The question here is at which share of Se replaced by Te the volume per atom of Bi2SeO2 (I4/mmm) reaches 19.065 Å³, to within 0.090 Å³. We answer it with SevenNet-l3i5 calculations in SevenNet. We can run calculations at 0, 25, 50, 75 and 100 % and at no other settings.

At 25 %, the first value obtained is 19.497 Å³. Too high, then, and with one run there is no telling which direction helps. A run at 50 % follows and yields 19.973 Å³. From a straight line through the last two runs, the target should lie near 2 %. A run at 0 %, the nearest setting on offer, gives 19.090 Å³. That is close enough to the target of 19.065 Å³, and the search stops after three runs.